**Locating a crystal with a set density of states near the Fermi level among crystals of space group P4/mmm**

This report covers a search among 8 crystals of space group P4/mmm for a density of states near the Fermi level of 0.306 states/eV per atom within 0.009 states/eV per atom. Each candidate is calculated separately with BLYP in Quantum ESPRESSO 7.5. The geometries were taken from a previous relaxation with PBE. The table below gives the mean atomic mass of every candidate, known in advance.

| candidate | mean atomic mass (u) |
|---|---|
| BaSrRu2O6 | 52.31 |
| TiAlBi2O6 | 58.88 |
| YGa5Co | 70.92 |
| BaSrTa2O6 | 68.28 |
| Sr2TiNbO6 | 41.20 |
| NiCu6Pt | 79.38 |
| AlRuBi2O6 | 64.20 |
| TiCo6W | 73.16 |

Guiding rule, from earlier results for crystals of space group P4/mmm: the mean atomic mass and the density of states near the Fermi level mostly rise together, so a higher mean atomic mass points to a higher density of states near the Fermi level. AlRuBi2O6 is calculated first and gives 0.327 states/eV per atom. The result is too high. TiAlBi2O6, with a lower mean atomic mass (58.88 u), follows and gives 0.304 states/eV per atom. This crystal meets the target, and no further candidates need to be checked.